## Setting the strain normal to the plane of Co3Pd (C2/m) by varying the biaxial strain in the (001) plane

At which biaxial strain in the (001) plane does the strain normal to the plane of Co3Pd (C2/m) reach 0.87 %, within 0.10 %? Runs with PBEsol in VASP answer this. Only the settings -1.5, -0.75, +0.75 and +1.5 % are available for calculation, and no values in between can be run.

The first run, at -0.75 %, gives 0.44 %. It is known that a crystal that is stretched in a plane usually gets thinner across it. Because the current value is too low, the next run used -1.5 % and obtained 0.93 %. This is within the tolerance. The search is complete after two runs.